The minimum direct gap of Zr2HfS6 (P-3m1) should reach 1.750 eV, within 0.004 eV. The shear strain between [1-100] and [11-20] needed for this is found by r2SCAN+D3(BJ) calculations in VASP. Calculations are available only at 0, +0.75, +1.5 and +2.25 %.

At 0 %, the first run yields 1.810 eV. With the value of the first run too high at the extreme setting, the search can proceed in one direction only. It continues with +0.75 %, giving 1.782 eV. A straight line through the two latest results meets the target near +1.61 %, so +1.5 % is run next. It gives 1.752 eV. The run at +1.5 % gives 1.752 eV and meets the target of 1.750 eV, after three runs.